## The maximum atomic spin moment of films with (010) faces: finding a match to a target

Among 9 films with (010) faces, one with a maximum atomic spin moment of 3.051 μB, within 0.100 μB, is sought. Candidates are calculated one at a time with LDA in SIESTA.

Known values of density of states near the Fermi level from earlier calculations:

```
candidate,crystal structure,film,DOS within 0.2 eV of the Fermi level (states/eV per atom)
Li2CuO2(010),Immm,3.6 Å,0.1
FeCo(010),–,"12 Å, Fe at the surface",1.1
FeNiPd(010),Imm2,5.3 Å,1.2
TiVO4(010),Cmmm,6.4 Å,0.3
MnFe2Co3(010),–,"12 Å, Mn at the surface",1.2
Fe2Co3Mo(010),–,"12 Å, Mo at the surface",1.4
Fe2Co3W(010),–,"12 Å, W at the surface",1.3
V3Mo3S2O10(010),–,"10 Å, S at the surface",0.8
FeCoNi(010),Imm2,3.5 Å,1.6
```

The choice is guided by earlier results for films with (010) faces: where the density of states near the Fermi level is higher, the maximum atomic spin moment is mostly larger as well.

For TiVO4(010), the first candidate, the maximum atomic spin moment is 0.896 μB. That is too low, so a crystal with a higher density of states near the Fermi level comes next: FeNiPd(010), with 1.2 states/eV per atom. It gives 3.118 μB. This is the crystal that was looked for, and the search ends.